## Searching films with (11-20) faces for a target net spin moment per atom

The task is to find, among 11 films with (11-20) faces, the one with a net spin moment per atom of 0.39 μB within 0.03 μB. Calculations with PBE in VASP treat the candidates one by one. Before these calculations, a relaxation with PBEsol fixed the crystal structures.

For each candidate, the density of states near the Fermi level is already known from earlier calculations:

```
candidate        crystal structure                    film  DOS within 0.2 eV of the Fermi level (states/eV per atom)
FeNi(11-20)                   R-3m                   7.4 Å                                                       1.03
CdCoTe2(11-20)                 R3m                   6.4 Å                                                       0.97
ZnCoTe2(11-20)                 R3m                   6.2 Å                                                       0.82
KTiSe2(11-20)                  R3m                   5.6 Å                                                       0.35
TaVN2(11-20)                 P-6m2                   8.5 Å                                                       0.37
Co3Ge2(11-20)                P-6m2                   5.8 Å                                                       1.05
Co2NiCu3(11-20)                  –  7 Å, Ni at the surface                                                       1.00
AlCo2Cu3(11-20)                  –  7 Å, Al at the surface                                                       0.81
MnPtSb2(11-20)                   –  8 Å, Pt at the surface                                                       0.61
CoNiPd(11-20)                 P3m1                   7.8 Å                                                       1.19
Co2Cu3Ru(11-20)                  –  7 Å, Ru at the surface                                                       0.97
```

In earlier results for films with (11-20) faces, the net spin moment per atom is mostly larger when the density of states near the Fermi level is higher. The candidates are chosen with this in mind. The first candidate is Co3Ge2(11-20). Its net spin moment per atom is 0.54 μB. The result exceeds the target. The search moves to a lower density of states near the Fermi level and takes CdCoTe2(11-20) (0.97 states/eV per atom), which gives 0.58 μB. The result for CdCoTe2(11-20) moves away from the target, against the rule of thumb, so the density of states near the Fermi level does not settle the matter alone. Since the value lies above the target, the search picks ZnCoTe2(11-20), whose density of states near the Fermi level of 0.82 states/eV per atom is lower. It gives 0.46 μB. The last two results, joined by a straight line, point to a density of states near the Fermi level of about 0.73 states/eV per atom. AlCo2Cu3(11-20) (0.81 states/eV per atom) lies nearest and gives 0.40 μB. The search ends with AlCo2Cu3(11-20), which gives 0.40 μB and so meets the target of 0.39 μB. It took four runs.